Calculations with WC in GPAW are used to find at which biaxial strain in the (001) plane the density of LuAu (CsCl type) comes to 14.60 g/cm³, within 0.02 g/cm³. Runs could be performed at 0, +1, +2 and +3 % and at no other settings.

The search begins at 0 %, which gives 14.63 g/cm³. The value so far was too high. Since stretching a crystal usually lowers its density, the next run moved to +1 %, which gave 14.59 g/cm³. That result is within the tolerance, and no further runs were needed. Between the runs, interpolation gives about +0.75 % as the point where 14.60 g/cm³ is reached exactly.